This search covers 8 crystals of space group P2_1/m. The target is an effective hole mass of 1.322 mₑ, with a tolerance of 0.080 mₑ, and I calculate the candidates singly with rev-vdW-DF2 in Quantum ESPRESSO 7.5.

The table below gives the band gap of each candidate, as known from earlier calculations.

```
candidate  band gap (eV)
PbSeO3               2.8
Mo2SeS3              0.8
Tl4O3                0.7
Ge4Te2SeS            0.4
Ge3SnSe4             0.5
PdSeO3               1.1
SrSnO2               1.7
GeBiSbTe4            0.4
```

Earlier results for crystals of space group P2_1/m indicate that the effective hole mass tends to be larger when the band gap is larger, so I chose candidates with this in mind.

I started with PdSeO3. Its effective hole mass comes out as 2.177 mₑ. Since the result is too high, I moved to Ge4Te2SeS, whose band gap is smaller at 0.4 eV. The result is 0.144 mₑ. A straight line through the last two results puts the target at a band gap of about 0.8 eV. Of the remaining candidates, Mo2SeS3 comes nearest (0.8 eV), and it gives 0.866 mₑ. At this stage I have no further candidate to try. According to my results and the rule behind the search, the band gap of the wanted crystal should be between 0.8 eV and 1.1 eV, and none of the untried crystals lies there. The closest I reached was 0.866 mₑ, for Mo2SeS3.